The density as a criterion for choosing among crystals of space group P3m1 that contain nitrogen

There are 12 crystals of space group P3m1 that contain nitrogen to choose from. We look for one with a density of 3.40 g/cm³, within 0.30 g/cm³, calculating one candidate at a time with PET-OMAD-S in UPET. The following table gives the known mean atomic mass of each candidate.

| candidate | mean atomic mass (u) |
|---|---|
| AlIn3N4 | 53 |
| ZrW2N3 | 83 |
| TaWN2 | 98 |
| NbVCN | 42 |
| Sc2BN3 | 24 |
| GaB3P2N2 | 24 |
| Al8Sb3As4N | 56 |
| HfV2CN2 | 53 |
| ZrTaCN | 75 |
| Al2GaN3 | 28 |
| Al6Sb2P3N | 43 |
| GaIn4B3N8 | 42 |

Earlier work on crystals of space group P3m1 that contain nitrogen shows a common tendency. Those with the higher mean atomic mass mostly also have the higher density. The next candidate is chosen with this in mind. The search starts with Al8Sb3As4N. The result is 3.98 g/cm³. This is too high, so a crystal with a lower mean atomic mass comes next. It is AlIn3N4, with a mean atomic mass of 53 u, and it gives 6.23 g/cm³. Contrary to the rule of thumb, AlIn3N4 takes the result further from the target. Other factors besides the mean atomic mass must play a part. We go on. The next candidate, Al2GaN3, has a lower mean atomic mass of 28 u, since the last result was too high. It gives 4.25 g/cm³. The result exceeds the target. We therefore turn to Sc2BN3, whose mean atomic mass of 24 u is lower. Its value is 3.41 g/cm³. This meets the target of 3.40 g/cm³ within the tolerance. The crystal sought has been found after four runs.